Search log for WMoS4 (P-3m1): which biaxial strain in the (0001) plane gives a band gap of 0.787 eV, with a tolerance of 0.003 eV? Each point is a PBE+D3(BJ) calculation in VASP. Available settings for the runs: 0, +0.5, +1 and +1.5 %, and no others.

First run at +0.5 %: 0.780 eV.

This falls short of the target, but a single result does not fix the direction, so the second calculation is placed at 0 %. It comes out at 0.788 eV.

Close enough to 0.787 eV. Done after two runs.